Calculations with PBEsol in VASP were run to find the thickness of a film with (0001) faces that brings the mean nearest-neighbour distance of TiCoO3 (R-3) to 1.887 Å, within 0.002 Å. At present, runs can be set up at 4.6, 9.2, 13.8 and 18.4 Å only.

With the first setting, 18.4 Å, the value is 1.892 Å. Because the opening run already used the outermost setting and came out too high, the search could move in one direction only. The next run used 13.8 Å, with the result 1.887 Å. This lies within the tolerance, and the search ends here.